Here 12 crystals that contain rhodium are checked one at a time for an elastic constant C44 of 49.8 GPa, to within 5.0 GPa, using MACE-MPA-0 in MACE.

For reference, the table below gives the volume per atom of the candidates, taken from earlier calculations.

```json
[
  {"candidate": "AlCo2Rh (R-3m)", "volume per atom (Å³)": 12.52},
  {"candidate": "NbRh6Ge6 (P6/mmm)", "volume per atom (Å³)": 15.60},
  {"candidate": "TiAlCoRh (P4mm)", "volume per atom (Å³)": 13.38},
  {"candidate": "NbCo2Rh (P4/mmm)", "volume per atom (Å³)": 13.15},
  {"candidate": "AgRh3 (P4/mmm)", "volume per atom (Å³)": 15.04},
  {"candidate": "Rh3Mo (Cu3Au type)", "volume per atom (Å³)": 14.40},
  {"candidate": "HfAlCoRh (P4mm)", "volume per atom (Å³)": 14.59},
  {"candidate": "Al2CuRh3 (P4/mmm)", "volume per atom (Å³)": 13.39},
  {"candidate": "Al2CuRh2 (P3m1)", "volume per atom (Å³)": 15.34},
  {"candidate": "Co3Rh (R-3m)", "volume per atom (Å³)": 12.04},
  {"candidate": "CuRh2P2I2 (F-43m)", "volume per atom (Å³)": 22.09},
  {"candidate": "PtRhSi (half-Heusler)", "volume per atom (Å³)": 15.07}
]
```

In earlier results for crystals that contain rhodium, the elastic constant C44 was mostly lower where the volume per atom was larger. This helps decide which candidate to try.

The first candidate is Al2CuRh3. Its elastic constant C44 comes out at 117.6 GPa.

That is above the target. A crystal with a larger volume per atom should help, so NbRh6Ge6 (15.60 Å³) is next, giving 51.3 GPa.

That matches 49.8 GPa within the tolerance, so this is our crystal.